**Determination of the biaxial strain in the (0001) plane at which GaN (wurtzite) attains a specified band gap**

The aim is a band gap of 2.777 eV (tolerance 0.020 eV) for GaN (wurtzite), to be reached by adjusting the biaxial strain in the (0001) plane. All runs are carried out with GPAW at the HSE06@PBE level. The calculations were performed on structures previously relaxed at the PBEsol level. Only the settings 0, +1, +2 and +3 % can be used for runs.

A first calculation is made at 0 %, with the result 3.208 eV. The first run was made at an extreme of the available settings, and the value obtained was too high. Only the settings on one side therefore remain, and +1 % is taken next. It gives 3.087 eV. From a straight line through the two latest points, the target is expected at about +3.6 %. A run at +3 %, the nearest possible setting, gives 2.768 eV. Agreement with the target within the tolerance is reached, and the search is closed, three runs having been made.